Screening crystals of space group P4/mmm for a target density of states near the Fermi level

Among 9 crystals of space group P4/mmm, a crystal with a density of states near the Fermi level of 1.14 states/eV per atom, within 0.03 states/eV per atom, is sought. Each candidate is calculated in turn with RPBE using VASP. Structural relaxation preceded these calculations and was carried out with PBEsol.

The mean atomic mass of each candidate is already known and is listed below.

\begin{tabular}{lr}
\hline
candidate & mean atomic mass (u) \\
\hline
Al2CoNi & 42.9 \\
La2AlFeO6 & 45.7 \\
TiTaRu2 & 107.7 \\
FeNi & 57.3 \\
ZnNi & 62.0 \\
Al2CoRu & 53.5 \\
FeNi6Pt & 75.4 \\
CoCu3 & 62.4 \\
HfFe2W & 118.5 \\
\hline
\end{tabular}

In earlier results for crystals of space group P4/mmm, the density of states near the Fermi level is mostly higher when the mean atomic mass is higher. This relation is used to select the next candidate.

1. The calculation for Al2CoNi, chosen first, gives a density of states near the Fermi level of 0.59 states/eV per atom.
2. This is below the target, so the next candidate has a higher mean atomic mass: FeNi6Pt, with a mean atomic mass of 75.4 u. It gives 1.21 states/eV per atom.
3. With the result too high, the search turns to a lower mean atomic mass. CoCu3, with 62.4 u, gives 0.71 states/eV per atom.

Outcome of the screening: no match. Expected range of mean atomic mass, from the results and the search rule: 62.4 u to 75.4 u. Untried candidates in that range: none. Closest computed value: 1.21 states/eV per atom, for FeNi6Pt.